## Memo: pressure needed to reach a target lattice parameter c for CuAsBr4 (C2/m)

To find the pressure that brings the lattice parameter c of CuAsBr4 (C2/m) to 6.657 Å (within 0.007 Å), a series of PBE+D3(BJ) calculations was run in the unnamed code. Only the following settings can be checked: 0, 0.5, 1 and 1.5 GPa.

Run 1 was made at 1 GPa and gave 6.612 Å.

Current result: too low. It is known that pressure usually shortens the lattice parameters. That points to 0.5 GPa, which gives 6.661 Å. That is within tolerance of the target, so the search stops here.